Which of 10 crystals that contain lead has a band gap of 2.640 eV? A deviation of up to 0.060 eV is accepted. The band gap is computed with HSE06@PBE in GPAW, for one crystal after another. PBE was used for an earlier relaxation of the crystal structures.

The mean atomic mass of every candidate is already known and is listed below.

\begin{tabular}{lrr}
\hline
candidate & structure & mean atomic mass (u) \\
\hline
Cd3PbSe2S2 & Pm & 95.8 \\
SrAg4PbO4 & C2 & 79.0 \\
In2Pb2O5 & Ima2 & 80.4 \\
NbPbAsO6 & P312 & 52.3 \\
LaTaPb2O6 & Pmm2 & 83.0 \\
BaSn2PbO6 & P4\_2/mcm & 67.8 \\
TaNbAl2Pb4O12 & I4/mmm & 67.4 \\
HfAg2PbSe4 & I-4 & 114.7 \\
Cd5Pb3Te8 & Cm & 137.8 \\
Sr2ZrPbO6 & C2/m & 57.0 \\
\hline
\end{tabular}

For crystals that contain lead, earlier results show a trend. Where the mean atomic mass is higher, the band gap is mostly smaller. The choice of candidates follows this trend. The search begins with HfAg2PbSe4, which gives a band gap of 2.224 eV. Since the value is too low, the next crystal needs a lower mean atomic mass. Cd3PbSe2S2 has a mean atomic mass of 95.8 u. Its calculated value is 1.397 eV. The result for Cd3PbSe2S2 moved away from the target, against the rule of thumb. So the mean atomic mass is not all that counts. The search continues. Since the value is too low, the next crystal needs a lower mean atomic mass. NbPbAsO6 has a mean atomic mass of 52.3 u. Its calculated value is 2.630 eV. This is the crystal the search was looking for. It was found after three runs.